There are 13 crystals of space group P-4m2 that contain germanium to choose from, and the target is a band gap of 0.7 eV, within 0.1 eV. Each candidate gets its own PBE calculation in FLEUR. The structures themselves come from an earlier relaxation with PBEsol. Known values of mean atomic mass for all candidates are collected below.

```json
[
  {"candidate": "WSiGe2", "mean atomic mass (u)": 89},
  {"candidate": "Hf2SiGeTe2", "mean atomic mass (u)": 119},
  {"candidate": "Si3Ge", "mean atomic mass (u)": 39},
  {"candidate": "Ti2Ni2SiGe", "mean atomic mass (u)": 52},
  {"candidate": "GeSiC2", "mean atomic mass (u)": 31},
  {"candidate": "SiGe2Pb", "mean atomic mass (u)": 95},
  {"candidate": "ZrGeO4", "mean atomic mass (u)": 38},
  {"candidate": "Zn2Co2Ru2SiGe", "mean atomic mass (u)": 69},
  {"candidate": "NiPd2IrGe2", "mean atomic mass (u)": 102},
  {"candidate": "Si7Ge", "mean atomic mass (u)": 34},
  {"candidate": "Si7Ge8Sn", "mean atomic mass (u)": 56},
  {"candidate": "GePb2C", "mean atomic mass (u)": 125},
  {"candidate": "Si2GeSn", "mean atomic mass (u)": 62}
]
```

Earlier results for crystals of space group P-4m2 that contain germanium show that those with a higher mean atomic mass mostly have a smaller band gap, which helps guide the choice.

First up is NiPd2IrGe2, with a result of 0.0 eV. To bring the value up, a crystal with a lower mean atomic mass is chosen: Si7Ge8Sn, at 56 u. It gives 0.3 eV. Below the target, then. Next in line is GeSiC2, chosen for its lower mean atomic mass of 31 u, and it gives 1.5 eV. Joining the last two results with a straight line points to a mean atomic mass of roughly 48 u. That makes Ti2Ni2SiGe, with 52 u, the next choice. It returns 0.7 eV. This is the crystal the search was looking for, found after four runs.